## Selecting a crystal with a target minimum direct gap from crystals of space group P-4m2

The aim is to identify, among 8 crystals of space group P-4m2, one with a minimum direct gap of 1.61 eV within 0.06 eV, and to this end the candidates are calculated one at a time with HSE06@PBE in GPAW 26.7.0. The geometries were not relaxed anew here, but taken from an earlier relaxation with PBEsol.

For all candidates the mean atomic mass is known in advance, as the following table shows.

```
candidate  mean atomic mass (u)
SiGePb2O8                    54
MgCdS2                       50
MgZnS2                       38
ZrGeO4                       38
MgHgS2                       72
MgZnTe2                      86
MgHgSe2                      96
KLiSnN2                      39
```

The choice of candidates is guided by earlier results for crystals of space group P-4m2, in which the minimum direct gap is mostly smaller where the mean atomic mass is higher.

The first candidate is MgZnS2, and its minimum direct gap is calculated to be 3.79 eV. With the value too high, the next choice is MgHgSe2, which has a higher mean atomic mass of 96 u and gives 1.48 eV. The result lies below the target, so the next candidate should have a lower mean atomic mass. This is MgZnTe2, whose mean atomic mass is 86 u, and it yields 2.41 eV. After three runs, the search ends without a match. Taken together with the rule that guided the selection, the results so far place the wanted crystal at a mean atomic mass between 86 u and 96 u, yet none of the candidates still untried falls within that interval. The closest result obtained was that of MgHgSe2, at 1.48 eV.